To identify which of 12 crystals that contain gallium reaches a formation energy of -0.6967 eV/atom, within 0.1000 eV/atom, the candidates are calculated in turn with PBE in VASP. The table below lists the volume per atom of the candidates as known from earlier calculations.

\begin{tabular}{lr}
\hline
candidate & volume per atom (Å³) \\
\hline
Mg2MnAl2Ga (C2/m) & 16.76 \\
YAlGa4N6 (Cm) & 12.50 \\
Al2GaInP4 (P-4m2) & 22.13 \\
Al2Ga2InN5 (Cm) & 12.04 \\
Hf2AlGa (Cmmm) & 18.62 \\
Zr2GaFe3 (P6\_3/mmc) & 14.87 \\
Ga4SbP2N (P-4m2) & 20.17 \\
Al2GaBSb4 (Cm) & 26.95 \\
GaIn3Te2Se2 (F222) & 30.43 \\
ScGaInN3 (Imm2) & 11.53 \\
CaYGaO4 (I4mm) & 12.30 \\
Sc3GaO6 (R3) & 11.49 \\
\hline
\end{tabular}

It is known from earlier results for crystals that contain gallium that the formation energy is mostly higher when the volume per atom is larger. The search is directed accordingly. As the first candidate, Zr2GaFe3 is calculated, and its formation energy comes out as -0.3948 eV/atom. Too high a value is obtained, so the search moves to a smaller volume per atom. For YAlGa4N6, with 12.50 Å³, the result is -0.7518 eV/atom. This crystal matches the target of -0.6967 eV/atom, and the search is stopped.